Finding a target band gap among crystals of four elements

The question was which of 16 crystals of four elements had a band gap of 1.905 eV, within 0.200 eV. It was answered by GLLB-SC calculations in GPAW, one candidate after another. All crystal structures came from an earlier relaxation with r2SCAN. The table below gives the known mean atomic mass of each candidate.

| candidate | structure | mean atomic mass (u) |
|---|---|---|
| Sr2MgWO6 | I4/m | 47.9 |
| CsPbIBr2 | P4/mmm | 125.4 |
| Al2GaInN4 | Pm | 36.8 |
| Al2GaInO6 | R3 | 33.5 |
| Mg2Cd3Hg3Te8 | P222 | 125.5 |
| MgCd2SeS2 | Imm2 | 65.4 |
| Sr2AlSbO6 | Fm-3m | 42.0 |
| Zn6WMoN8 | Pm | 49.0 |
| Cd2SiGeAs4 | I-4 | 78.2 |
| MgGe2SnN4 | Cm | 43.0 |
| Ge2Sb2Te3S2 | Cm | 92.9 |
| Tl3AsSe2S | Cm | 125.4 |
| Y4Ti3SnO14 | R-3m | 38.3 |
| Mg4TiSnO8 | F-43m | 28.0 |
| Cd2PbTe2Se | Imm2 | 127.7 |
| Be2CdHgS4 | P3m1 | 57.4 |

For crystals of four elements, earlier results indicated that the band gap is mostly smaller where the mean atomic mass is higher. This was used to pick candidates. First, CsPbIBr2 was calculated, giving 2.577 eV. The result was above the target, and the next candidate was chosen with a higher mean atomic mass. This was Cd2PbTe2Se (127.7 u), which gave 1.861 eV. This crystal satisfied the target within the tolerance, and no further candidates were checked.